At what strain along [001] under uniaxial stress does the band gap of BaO2 (I4/mmm) come to 4.674 eV, within a tolerance of 0.004 eV? This is settled by calculations at the revPBE0 level in the unnamed plane-wave code. The geometries used here are those obtained from an earlier relaxation with r2SCAN. Calculations are, however, available only at -0.75, 0, +0.75 and +1.5 %, so the answer must be drawn from these settings alone.

A first calculation at +0.75 % produces 4.702 eV. To learn how the value responds, a second calculation is carried out at -0.75 %, the first having come out too high. It yields 4.647 eV. Taking the last two results to lie on a straight line gives an estimate of about -0.01 %, and the run is made at the nearest available setting, 0 %. It gives 4.674 eV. With the target met to within the tolerance, nothing further is required.